A wanted minimum direct gap for ZnCdCu4Sn2S8 (P-42m): finding the right biaxial strain in the (001) plane

At which biaxial strain in the (001) plane does the minimum direct gap of ZnCdCu4Sn2S8 (P-42m) come to 1.161 eV, within 0.002 eV? This is found out here by a series of calculations with HSE06, carried out in VASP 6.6.1. For the relaxation of the crystal structures, which was done before these calculations, PBEsol had been used. For this question, the settings at which runs can be carried out are -1, -0.5, 0, +0.5 and +1 %, and no others.

The search is started at 0 %, where 1.142 eV is obtained. The result is too low, but with only one run it is not known which way the setting should be changed. A second run is therefore made at +1 %, and 1.063 eV is obtained. The result is further from the target than before, which shows that the wrong direction was chosen. A run at -0.5 %, on the other side, gives 1.157 eV. The target has not yet been reached, although the last step went the right way. A run further on, at -1 %, gives 1.162 eV. The difference from the target, 1.161 eV, is now within the tolerance, so the search can be ended.

In the following table, the runs are shown in the sequence in which they were made.

<table>
<tr><th>strain (%)</th><th>minimum direct gap (eV)</th></tr>
<tr><td>0</td><td>1.142</td></tr>
<tr><td>1</td><td>1.063</td></tr>
<tr><td>-0.5</td><td>1.157</td></tr>
<tr><td>-1</td><td>1.162</td></tr>
</table>